**Finding the biaxial strain in the (001) plane at which ZnO (P4_2/mnm) reaches a target density**

At which biaxial strain in the (001) plane the density of ZnO (P4_2/mnm) comes to 5.384 g/cm³, within 0.008 g/cm³, is settled here by calculations with PET-MAD-S 1.6 in UPET. Within this work, runs are possible at 0, +1, +2 and +3 % and at no other settings.

Starting at +3 %, the calculation gives 5.335 g/cm³. It is known that stretching a crystal usually lowers its density. With the present value too low, the next run therefore uses +2 %, which yields 5.386 g/cm³. Here the tolerance is met, and the search stops after two runs in total. Between the runs, interpolation places exactly 5.384 g/cm³ at about +2.04 %.